At what pressure does the mean nearest-neighbour distance of KBiO2 (R-3m) come to 2.4797 Å, within 0.0030 Å? This is settled by calculations with the unnamed plane-wave code using r2SCAN. In practice this question can only be addressed at 0, 2.5, 5 and 7.5 GPa, since these are the only settings at which runs are possible.

The first run, at 0 GPa, gives 2.5182 Å. The result so far was too high, and since pressure usually brings the atoms closer together, the next run used 2.5 GPa, which gave 2.4971 Å. A linear estimate based on the two latest runs gives roughly 4.6 GPa, and the calculation at the closest available setting, 5 GPa, returns 2.4787 Å. Since this meets the target of 2.4797 Å within the tolerance, the search ended here, having required three runs in all.